At which biaxial strain in the (001) plane does the in-plane stress of SiO2 (I-42d) reach 0.422 GPa, within 0.080 GPa? Calculations with PBEsol in VASP answer this. Runs are available only at -2, -1, +1 and +2 %.

The run at +2 % comes first and gives 0.762 GPa. So far the result is too high, and more stretching needs more tensile stress. The search therefore moves to +1 %, with 0.402 GPa. This lies close enough to the target of 0.422 GPa, and the search is complete after two runs. Interpolation between the runs gives about +1.06 % for exactly 0.422 GPa.